### Tuning the volume per atom of TiSi2O6 (C222) by pressure

The task is to find the pressure that brings the volume per atom of TiSi2O6 (C222) to 14.875 Å³ within 0.080 Å³. To this end, calculations were performed with PET-OMAD-S in UPET 0.3.1. Only the settings 0, 3, 6 and 12 GPa are open to calculation in the present work.

The initial run was made at 0 GPa and produced 15.714 Å³. The value obtained so far is too high. Since pressure lowers the volume per atom, the next run was made at 3 GPa, which gives 15.279 Å³.

A linear estimate from the last two results places the target at about 5.8 GPa. The run was made at 6 GPa, the closest setting available, and yielded 14.867 Å³. This value agrees with the target of 14.875 Å³ within the tolerance, and the search ends here.